Workflow record: volume per atom of K2CuAs (Cmcm) controlled by pressure

At which pressure would the volume per atom of K2CuAs (Cmcm) come to 24.222 Å³, within 0.200 Å³? This was determined by optB88-vdW calculations in SIESTA. The workflow allowed runs at 0, 1.5, 3 and 4.5 GPa and at no other settings.

The first run, at 0 GPa, gave 27.396 Å³.
Because pressure lowers the volume per atom, a result that was too high indicated which side to search next. The workflow ran 1.5 GPa and obtained 26.040 Å³.
Following a straight line through the last two points, the target was expected at about 3.5 GPa. The next run, at 3 GPa, gave 25.002 Å³.
The last two runs, joined by a straight line, pointed to about 4.1 GPa. At 4.5 GPa, the closest available setting, the result was 24.120 Å³.
The tolerance was met at this point, and the search ended.